## Crystals of space group P3m1 that contain carbon: search by maximum zone-centre phonon frequency without LO shift

This search goes through 15 crystals of space group P3m1 that contain carbon until one reaches a maximum zone-centre phonon frequency without LO shift of 878.2 cm⁻¹ within 10.0 cm⁻¹. Calculations use SevenNet-l3i5 in SevenNet, one candidate at a time.

Previous calculations provide the mean nearest-neighbour distance of every candidate, as listed below.

| candidate | mean nearest-neighbour distance (Å) |
|---|---|
| TiNbC | 2.149 |
| TiTaC | 2.143 |
| TiSi3SnC3 | 2.012 |
| Si7SnC8 | 1.908 |
| TiMoC | 2.103 |
| RuMo3CN3 | 2.122 |
| ZrHfCN | 2.312 |
| Ta3VCN3 | 2.183 |
| HfSi5SnC5 | 1.971 |
| WSiC2 | 1.915 |
| HfTi2CN2 | 2.171 |
| TiTaSnC | 2.347 |
| Hf3W3Si2C4 | 2.302 |
| SiSnC2 | 1.985 |
| HfTa3C2N2 | 2.255 |

Among crystals of space group P3m1 that contain carbon, a larger mean nearest-neighbour distance has mostly gone with a lower maximum zone-centre phonon frequency without LO shift in earlier results. The search uses this to pick candidates.

The search begins with TiTaSnC, whose maximum zone-centre phonon frequency without LO shift is 703.7 cm⁻¹. Since the value is too low, we choose HfTi2CN2, whose mean nearest-neighbour distance is smaller at 2.171 Å. The result is 571.8 cm⁻¹. For HfTi2CN2, the result moved the wrong way. The mean nearest-neighbour distance is evidently not the only factor. Since the value is too low, we choose Si7SnC8, whose mean nearest-neighbour distance is smaller at 1.908 Å. The result is 897.9 cm⁻¹. From a linear estimate, the target lies at a mean nearest-neighbour distance of about 1.924 Å. Among the candidates left, WSiC2 is closest with 1.915 Å, giving 917.8 cm⁻¹. WSiC2 goes against the rule of thumb: its result is further from the target, so other factors besides the mean nearest-neighbour distance matter. Since the value is too high, we choose HfSi5SnC5, whose mean nearest-neighbour distance is larger at 1.971 Å. The result is 876.8 cm⁻¹. The search therefore ends here, with this crystal as the one sought.